The search concerned 11 films with (001) faces. A minimum direct gap of 1.810 eV, with a tolerance of 0.100 eV, was to be found, and the candidates were calculated one at a time at the PBEsol level with VASP 6.6.1. The mean nearest-neighbour distance of each candidate is known from earlier calculations and is listed below.

```
candidate	crystal structure	film	mean nearest-neighbour distance (Å)
TaNO(001)	C2/m	12.8 Å	1.9366
PbSe(001)	rock salt	18.3 Å	2.9128
BaO2(001)	I4/mmm	6.9 Å	1.8698
BiPO4(001)	Cmcm	10.8 Å	1.6758
ScGaN2(001)	Fd-3m	6.5 Å	2.1325
Ta3In3Te4O8(001)	–	8 Å, Te at the surface	2.1363
BeO(001)	P4_2/mnm	9.4 Å	1.5851
Hf3TiO8(001)	Immm	10.1 Å	1.9705
CaMgO4(001)	P2_1/c	5.2 Å	1.7223
KNa2SbS4(001)	I-42m	11.7 Å	2.5853
TiO2(001)	Pbcn	9.8 Å	1.8301
```

Among films with (001) faces, a larger mean nearest-neighbour distance has mostly been found together with a smaller minimum direct gap in earlier results. The choice of the next candidate is guided by this.

The calculations began with TiO2(001), whose minimum direct gap came out as 2.582 eV.

Since the last result was too high, a candidate with a larger mean nearest-neighbour distance was taken. For Hf3TiO8(001) (1.9705 Å), 1.667 eV was obtained.

A linear estimate from the last two results placed the target at a mean nearest-neighbour distance of about 1.9486 Å. The nearest candidate left was TaNO(001) (1.9366 Å), which gave 1.790 eV.

This crystal is therefore the one that was sought, and the search is ended.